Here is the question. Which of these 8 crystals of space group P4mm has a minimum direct gap of 3.458 eV, within 0.030 eV? We calculate the minimum direct gap one candidate at a time, with MS2 in VASP 6.6.1. One point on the geometry. The structures come from an earlier relaxation with PBEsol.

Before any run, we have the mean atomic mass of each candidate. It is listed below.

| candidate | mean atomic mass (u) |
|---|---|
| ZrTiPb2O6 | 65 |
| BaHfCl2O2 | 70 |
| Ca2ZrTiO6 | 32 |
| CaSc2Sn2 | 73 |
| Sr2ZrTiO6 | 41 |
| PbTiO3 | 61 |
| Ba2ZrTiO6 | 51 |
| BaSrTi2O6 | 42 |

Earlier results for crystals of space group P4mm show a trend. Those with a higher mean atomic mass mostly have a smaller minimum direct gap. We use this to guide the choice. The first candidate is Sr2ZrTiO6. Its minimum direct gap comes out at 3.003 eV. Below target. We go to Ca2ZrTiO6, with its lower mean atomic mass of 32 u, and get 3.473 eV. This meets 3.458 eV within the tolerance. So the search has found its crystal.